For SiC (R3m), which biaxial strain in the (0001) plane gives a mean nearest-neighbour distance of 1.9039 Å, to within 0.0004 Å? Calculations with PBE, run in VASP 6.6.1, will tell us. Calculations can only be run at the following settings: 0, +1.2, +2.4 and +3.6 %.

The first run, at 0 %, gives 1.8951 Å. At this stage the value is too low. We know that stretching a crystal usually moves its atoms apart, so we move to +2.4 % and obtain 1.9032 Å. Not far enough yet, so the next run goes further, to +3.6 %. The result is 1.9041 Å. This is within the tolerance, so the search stops here. Interpolated between the runs, the value of exactly 1.9039 Å lies at about +3.33 %.